Consider Sr3CdFe2O6 (C2/m). Calculations with PBE in VASP are used to find the share of Sr replaced by Ba at which its lattice parameter b equals 5.862 Å, to within 0.009 Å. We are restricted to the settings 0, 33.3, 66.7 and 100 %, and no other runs can be performed.

At 0 %, the starting point, the result is 5.792 Å.
The first run sat at the very edge of the available settings, and its value came out too low. That leaves only one direction in which to move, so the next run uses 66.7 %. The result is 5.834 Å.
Since the last step helped but fell short, we go on to 100 %, which gives 5.877 Å.
The target of 5.862 Å falls between the results for 66.7 % and 100 %, two neighbouring settings, and neither of these results lies within the tolerance. The nearer is 100 %, at 5.877 Å. If the result changed linearly between the two settings, the target would be reached at about 88 %.